The search looks among 8 crystals that contain indium for one with a formation energy of -1.0361 eV/atom ± 0.0300 eV/atom. Candidates are calculated one by one with PBE+D3(BJ) in ABINIT 10.8.3.

The candidates and their volumes per atom, as obtained in earlier calculations, are as follows.

| candidate | structure | volume per atom (Å³) |
|---|---|---|
| In4Te2SeS | Cm | 31.483 |
| InS | C2/m | 22.997 |
| In4TeSeS2 | P3m1 | 29.051 |
| In2AsP | P-4m2 | 27.087 |
| Ga3InSe2S2 | P3m1 | 24.200 |
| In2SeS | R3m | 27.673 |
| GaInO2 | P-6m2 | 14.888 |
| InTe | R3m | 35.258 |

For crystals that contain indium, earlier results indicate that the formation energy is mostly higher where the volume per atom is larger. The choice of candidates follows this trend.

First, InTe is calculated. Its formation energy is -0.2650 eV/atom. Since the value is above the target, the next candidate has a smaller volume per atom: InS at 22.997 Å³, giving -0.6035 eV/atom. The result exceeds the target. Moving to a smaller volume per atom, we take GaInO2 (14.888 Å³), which gives -1.2086 eV/atom. No untried candidate has a volume per atom between 14.888 Å³ and 22.997 Å³, the range that the results and the search rule point to. The search therefore ends without a result after three runs. The closest computed value was GaInO2's, -1.2086 eV/atom.